The task is to identify which of 10 crystals that contain boron has a formation energy within 0.05 eV/atom of -1.11 eV/atom, calculating the formation energy with r2SCAN+rVV10 in VASP for one candidate at a time.

Values of mean nearest-neighbour distance from earlier calculations are available for all candidates and are shown in the following table.

```
candidate  structure  mean nearest-neighbour distance (Å)
AlBAsN            Cm                                 1.78
LaB6           Pm-3m                                 1.86
AlBPN             Cm                                 1.73
GaBN2           Aem2                                 1.55
GaBBiAs          R3m                                 2.28
Al3B3P2N4       P3m1                                 1.73
NaMgBO3         C2/c                                 1.68
InB3As2N2       P3m1                                 1.97
AlBSbN            Cm                                 1.86
Al3B4N7           Cm                                 1.52
```

For crystals that contain boron, earlier results indicate that the formation energy is mostly higher where the mean nearest-neighbour distance is larger. The choice of candidates follows this trend.

The search begins with InB3As2N2, which gives 0.65 eV/atom. To bring the value down, GaBN2 is chosen for its smaller mean nearest-neighbour distance of 1.55 Å. It yields -0.77 eV/atom. Too high. Next is Al3B4N7, whose mean nearest-neighbour distance is smaller at 1.52 Å. Result: -1.10 eV/atom. This is the crystal the search was looking for.